This section determines the strain along [0001] under uniaxial stress that brings the Fermi velocity of AgPt (WC type) to 8.841 ×10⁵ m/s, to within 0.008 ×10⁵ m/s, using PBEsol as implemented in VASP. Calculations are available only at the settings 0, +0.75, +1.5 and +2.25 %.

At 0 %, the first calculation yields 8.682 ×10⁵ m/s.

The result of the first run, made at an end of the range, is too low. Only settings on one side are left, and +0.75 % comes next, giving 8.744 ×10⁵ m/s.

The last two results, joined by a straight line, point to about +1.92 %. Since the nearest available setting is +2.25 %, the next run is made there. It gives 8.846 ×10⁵ m/s.

This is close enough to the target of 8.841 ×10⁵ m/s, and the search stops.